This brief looks among 11 crystals that contain ruthenium for one with a degree of spin polarisation near the Fermi level of 41 %, with a tolerance of 4 %. Runs use r2SCAN in VASP 6.6.1, one candidate at a time. The mean atomic mass is already known for each candidate, as listed below.

| candidate | mean atomic mass (u) |
|---|---|
| GdRu2Ge2 (I4/mmm) | 100.9 |
| GdRu2Pb2 (I4/mmm) | 154.8 |
| CoRu (NiAs type) | 80.0 |
| Co3Pd2RuSi3 (Amm2) | 63.9 |
| Sr2ZrRuO6 (I4/m) | 46.4 |
| FeRu2Si (Heusler) | 71.5 |
| PdRuGe (P4/nmm) | 93.4 |
| RuGe2 (I4/mmm) | 82.1 |
| Co2Ru (I4/mcm) | 73.0 |
| CoNiRu (C2/m) | 72.9 |
| NaLaRu2O6 (Imm2) | 46.0 |

Among crystals that contain ruthenium, a higher mean atomic mass has mostly gone with a lower degree of spin polarisation near the Fermi level in earlier results. This guides which candidate I try next.

The search begins with Sr2ZrRuO6, with a degree of spin polarisation near the Fermi level of 100 %. Too high. I pick PdRuGe, with a higher mean atomic mass of 93.4 u, and get 25 %. A linear estimate places the target at about 83.4 u in mean atomic mass. Among the remaining crystals, RuGe2 (82.1 u) is nearest. Its result is 39 %. It matches the target of 41 %, and I stop after three runs.